At which shear strain between [0001] and [11-20] does the mean nearest-neighbour distance of ScTiInC (P-6m2) reach 2.398 Å, within 0.001 Å? Calculations with PET-OMat-S in UPET are used to find it. The available settings are 0, +1.8, +3.6 and +5.4 %, and runs at any other setting are not possible.

Run 1, at 0 %: 2.426 Å. Because the first run sat at the edge of the range and its value was too high, the search can only move in one direction. +3.6 % is next and yields 2.407 Å. From the last two runs, a linear estimate gives roughly +5.3 %. The closest setting that can be used is +5.4 %. It yields 2.398 Å. That meets the target of 2.398 Å. Search complete.